Screening crystals that contain scandium for a chosen effective electron mass

This search covers 14 crystals that contain scandium. The target is an effective electron mass of 0.47 mₑ, within 0.02 mₑ, and each candidate gets its own r2SCAN run in VASP 6.6.1. Geometries were taken from an earlier relaxation with PBEsol. Earlier calculations provide the following values of band gap for the candidates.

```
candidate,band gap (eV)
ScAlO3 (I4/mcm),3.2
YSc3InN5 (Cm),1.1
ScInN2 (R3m),1.7
YScO3 (P3m1),4.2
YSc2InN4 (R-3m),1.1
ScN (P6_3/mmc),0.8
ScAl2BiO6 (P4/mmm),2.4
Sc3GaInN5 (Cm),1.5
YSc2Al3N6 (C2/m),1.4
ScAlN2 (P2/m),1.1
ScZnGaO4 (R3m),2.9
YSc2InN4 (R3m),1.1
LaScO3 (P2_1/m),4.3
Sc2O3 (R3m),3.4
```

Earlier results show a trend for crystals that contain scandium. A larger band gap usually comes with a larger effective electron mass. We choose candidates with this in mind. We start with ScAl2BiO6, which gives 0.64 mₑ. Since the result is too high, the next candidate has a smaller band gap: Sc3GaInN5, at 1.5 eV, giving 0.47 mₑ. This is the crystal we wanted. We stop here.